## Adjustment of pressure to reach a specified lattice parameter a for Ni3Pd3Si2Ge (P-6)

For Ni3Pd3Si2Ge (P-6), the pressure yielding a lattice parameter a of 6.15 Å to within 0.01 Å is sought. PBEsol calculations with VASP are used for this purpose. No settings other than 0, 4, 8, 12 and 16 GPa were available for the calculations.

A value of 6.11 Å results from the initial calculation at 4 GPa.

The current value was too low. Given that pressure usually shortens the lattice parameters, a run at 0 GPa was carried out, and 6.15 Å was found.

The tolerance is therefore satisfied, and the search was completed after two runs.